### Finding the share of As replaced by P that gives AlInBiAs (R3m) a chosen lattice parameter c

At what share of As replaced by P does the lattice parameter c of AlInBiAs (R3m) come to 7.696 Å, within 0.007 Å? Calculations with PBE in the unnamed code answer this. The available settings are limited to 0, 33.3, 66.7 and 100 %.

Starting at 66.7 %, the result is 7.604 Å.

Since the value is too low and one run shows no direction, we add a run at 33.3 %. It comes out at 7.651 Å.

From a straight line through the previous two runs, the estimate is about 1 %. The next run is at 0 %, as near to it as we can get, giving 7.700 Å.

This is close enough to the target, and no further runs are needed.